A search among crystals that contain molybdenum for a chosen mean nearest-neighbour distance

This section describes a search among 11 crystals that contain molybdenum for a mean nearest-neighbour distance of 2.5399 Å, allowing 0.0300 Å. Candidates are calculated one at a time with MACE-MPA-0 in MACE. As a guide, the following table lists the known mean atomic mass of each candidate.

| candidate | mean atomic mass (u) |
|---|---|
| CoCuPtMo9 (P4mm) | 98.43 |
| Mo3P2C (R32) | 60.30 |
| TiMoSi (half-Heusler) | 57.30 |
| MoAs (P6_3/mmc) | 85.44 |
| Ba2MoPbO6 (P4/mmm) | 67.38 |
| MoSn2 (P6_222) | 111.12 |
| TaNb2MoP4 (P-6m2) | 73.33 |
| MoB (Cmcm) | 53.38 |
| ZrHfMoN3 (Imm2) | 67.95 |
| CrMoN2 (P3m1) | 43.99 |
| CrCd2MoO8 (I-4m2) | 41.73 |

To guide the choice, we rely on earlier results for crystals that contain molybdenum: in these, a higher mean atomic mass is mostly found together with a larger mean nearest-neighbour distance.

1. We begin with TaNb2MoP4, whose mean nearest-neighbour distance comes out at 2.4877 Å.
2. To raise the value, the next candidate is MoAs, with a higher mean atomic mass, namely 85.44 u. Its result is 2.5425 Å.

This crystal therefore meets the target of 2.5399 Å within the tolerance, and the search ends after two runs.